Question for this entry: at which pressure does the shortest interatomic distance of TiO2 (rutile) come to 1.943 Å (within 0.003 Å)? I answer it with PBE runs in the unnamed code. I can only run the calculations at -2, -1, 0, 0.9, 2.1, 4.5, 9, 15, 22.5 and 30 GPa.

I started at 0 GPa and got 1.958 Å. The current value is too high, and pressure usually brings the atoms closer together. That points me to 9 GPa, which came out at 1.942 Å. Close enough to 1.943 Å. Search done. Between the runs, an interpolation puts exactly 1.943 Å at about 8.437 GPa.